For Ga7InSe7S (P3m1), the strain along [11-20] under uniaxial stress is sought at which the band gap equals 0.89 eV within a tolerance of 0.01 eV. The band gap is calculated with revPBE+D3(BJ) using CP2K. The geometries were not optimized with the present method. They had been relaxed with PBE+D3(BJ) in advance. Calculations are available only at -1, 0, +1 and +2 %.

The first run, at 0 %, gives 0.81 eV.

The value lies below the target, but with only one point the direction in which to proceed is undetermined. A run at -1 % gives 0.89 eV.

The result meets the target of 0.89 eV within the tolerance, so the search stops after two runs.